Selecting from films that contain tin by surface energy

This search goes through 12 films that contain tin to find one with a surface energy of 0.77 J/m² within 0.04 J/m². The calculations use PBE in the unnamed code, one crystal at a time.

Earlier calculations provide the mean nearest-neighbour distance for every candidate, as summarised below.

| candidate | crystal structure | film | mean nearest-neighbour distance (Å) |
|---|---|---|---|
| ZnNiSn8(100) | C222 | 9.7 Å | 2.67 |
| CuAgSn(001) | I4/mmm | 19.2 Å | 2.74 |
| Sn4PbTe4Se(100) | I4mm | 9.0 Å | 2.97 |
| Si6Ge2SnC3(010) | Cm | 16.2 Å | 2.04 |
| BeCdSn2P4(100) | I-4 | 8.5 Å | 2.35 |
| GeSn4C3(11-20) | R3m | 7.5 Å | 2.23 |
| Ti2NiSn(100) | Ama2 | 9.1 Å | 2.56 |
| ZnSnO3(001) | C2/m | 15.3 Å | 1.99 |
| CdSnTeSe(11-20) | R3m | 4.3 Å | 2.69 |
| Mg2Zn3SnSe3S3(10-10) | P31m | 6.0 Å | 2.41 |
| Tl2SnCl6(111) | Fm-3m | 17.8 Å | 2.68 |
| SnPbSe2(11-20) | R-3m | 4.3 Å | 2.79 |

The choice of candidates is guided by earlier results for films that contain tin, in which a larger mean nearest-neighbour distance mostly came with a lower surface energy.

Starting with Mg2Zn3SnSe3S3(10-10), we obtain a surface energy of 0.29 J/m². The result lies below the target. We therefore move to a smaller mean nearest-neighbour distance and calculate ZnSnO3(001) (1.99 Å), which yields 0.77 J/m². It matches the target of 0.77 J/m² within the tolerance, and the search stops after two runs.